Using PBEsol in VASP, we search for the pressure at which the lattice parameter c of Al3Ga3WO12 (R3) equals 8.137 Å, give or take 0.005 Å. Since calculations could be done at 0, 3, 6 and 9 GPa only, the question must be answered among these values.

A first calculation at 0 GPa yields 8.199 Å.
At present the result is too high. We know that pressure usually shortens the lattice parameters, and this points towards 6 GPa. That setting gives 8.134 Å.
We have thus reached 8.137 Å within the tolerance, and the search finishes here.
If we interpolate between the runs, we find that precisely 8.137 Å corresponds to about 5.72 GPa.